The transverse speed of sound is calculated with PBEsol in the unnamed code for one candidate at a time, until one of 10 crystals of space group Pmm2 gives 2.92 km/s within 0.08 km/s.

Values of volume per atom already calculated for the candidates are collected in the following table.

| candidate | volume per atom (Å³) |
|---|---|
| HfTi2VN4 | 9.63 |
| AgPtMo2 | 15.24 |
| AlGa3Bi3P | 28.46 |
| Al5InSb6 | 30.00 |
| Al5InAs6 | 23.62 |
| HfTi2TaN4 | 10.14 |
| AgPtW2 | 15.40 |
| Al5InP6 | 21.19 |
| CuIrW2 | 14.19 |
| MgCdSeS | 25.28 |

The choice is guided by a trend seen in earlier results for crystals of space group Pmm2: as the volume per atom rises, the transverse speed of sound mostly falls.

The search starts with HfTi2VN4, for which 4.30 km/s is obtained. This is too high, so a crystal with a larger volume per atom is taken next: Al5InAs6, with 23.62 Å³. It gives 3.01 km/s. A straight line through the last two results puts the target at a volume per atom of about 24.60 Å³. MgCdSeS comes nearest among those left (25.28 Å³) and gives 2.00 km/s. The search is recorded as unsuccessful after three runs. The volume per atom of the wanted crystal should lie between 23.62 Å³ and 25.28 Å³, as inferred from the results and the rule that guided the search. Among the untried candidates, none has a volume per atom in that range. Of the computed crystals, Al5InAs6 came closest, at 3.01 km/s.